At what thickness of a film with (001) faces does Al2O3 (C2/m) reach a surface energy of 1.924 J/m², within 0.001 J/m²? Calculations with LDA in GPAW can answer that, as follows. The set of settings is fixed at 5.4, 10.9, 16.3 and 21.7 Å, and runs outside that set are not possible.

The first calculation is at 21.7 Å and yields 1.926 J/m². The first run used a setting at one end of the range, and its value came out too high. That leaves only the settings on one side, so the next run uses 10.9 Å. It gives 1.908 J/m². The results at 10.9 Å and 21.7 Å bracket the target. A run at 16.3 Å, in between, gives 1.924 J/m². This result is close enough to 1.924 J/m², and the search ends after three runs.

Here are all the runs described above, in the order they were made:

| thickness (Å) | surface energy (J/m²) |
|---|---|
| 21.7 | 1.926 |
| 10.9 | 1.908 |
| 16.3 | 1.924 |